Finding a crystal with a chosen maximum zone-centre phonon frequency without LO shift among crystals that contain beryllium

The task is to find, among 13 crystals that contain beryllium, a crystal with a maximum zone-centre phonon frequency without LO shift of 566.3 cm⁻¹, to within 20.0 cm⁻¹. Each candidate is calculated separately with SevenNet-l3i5 in SevenNet. The mean atomic mass of every candidate is known beforehand and is shown below.

```
candidate	structure	mean atomic mass (u)
MnBeSeS	Pmm2	44
Y2BeAs2Te	P-6m2	77
BeBr2	P3_121	56
K4BeP2	R-3m	32
BeAu4O6	R-3m	81
BeAg4O6	R-3m	49
MgBeSi2As4	I-4	49
MgBePb2As4	I-4	93
NaBe2BO3F2	R32	15
BeGeAs2	R3m	58
BeF2	P3_121	16
BeCd2Se2S	I-4m2	71
BeHg2Te2Se	I-4m2	124
```

For crystals that contain beryllium, earlier results suggest a pattern. Where the mean atomic mass is higher, the maximum zone-centre phonon frequency without LO shift is mostly lower. We let this guide the search.

We begin with NaBe2BO3F2. Its maximum zone-centre phonon frequency without LO shift comes out as 1281.7 cm⁻¹. Too high. To bring the value down, we move to a higher mean atomic mass. The next candidate is MgBePb2As4 with 93 u, and it gives 496.0 cm⁻¹. From the last two points, a straight line gives a mean atomic mass of about 86 u for the target. We pick BeAu4O6, whose mean atomic mass of 81 u is nearest, and obtain 548.1 cm⁻¹. This is within the tolerance of the target, so this crystal is the one we were looking for.